### Controlling the effective hole mass of Si2N2O (Cmc2_1) through the biaxial strain in the (001) plane

We searched for the biaxial strain in the (001) plane that brought the effective hole mass of Si2N2O (Cmc2_1) to 2.149 mₑ, within 0.020 mₑ, using PBE calculations performed with Quantum ESPRESSO 7.5. The grid of settings comprised -0.5, 0, +0.5 and +1 % only.

The search began at 0 %, where the value was 2.348 mₑ. The value was too high. To establish which way to proceed, a second run was carried out at −0.5 %, with the result 2.552 mₑ. According to a linear estimate based on the last two runs, the target lay at about +0.49 %. The next run was therefore made at +0.5 %, giving 2.196 mₑ. Proceeding further in the same direction, to +1 %, gave 2.083 mₑ. The settings +0.5 % and +1 % are neighbours, and the target of 2.149 mₑ lay between their results. Neither result fell within the tolerance, so the search ended without a match. The closest was +0.5 % at 2.196 mₑ. A linear estimate between the two put the target near +0.71 %.